## Pressure and the density of LaLuAl2O6 (I-42m)

Calculations with PBE in VASP show at which pressure the density of LaLuAl2O6 (I-42m) comes to 7.441 g/cm³, within 0.010 g/cm³. Only the settings 0, 1.5, 3 and 6 GPa are available for runs.

The search begins at 0 GPa, with a result of 7.221 g/cm³.

The current result is too low. Because pressure raises the density, the search turned to 1.5 GPa, which gave 7.277 g/cm³.

Drawing a straight line through the last two results gives about 5.9 GPa. The run at 6 GPa, the nearest setting, yields 7.438 g/cm³.

The run at 6 GPa gives 7.438 g/cm³, close enough to 7.441 g/cm³. In total, three runs were needed.

The table shows the full set of runs in their original order.

```
pressure (GPa),density (g/cm³)
0,7.221
1.5,7.277
6,7.438
```